Aim: find the pressure at which LiLaHfTiO6 (F-43m) has a mean nearest-neighbour distance of 2.0955 Å, within 0.0020 Å, using PBE in VASP 6.6.1. Settings are limited to 0, 2.5, 5 and 10 GPa.

The search starts at 0 GPa, which gives 2.1311 Å. Pressure usually brings the atoms closer together. With the current value too high, the next setting is 5 GPa, which yields 2.1116 Å.

A straight line through the last two runs reaches the target at about 9.1 GPa. The nearest available setting, 10 GPa, gives 2.0942 Å. This is within tolerance of the target, so the search ends.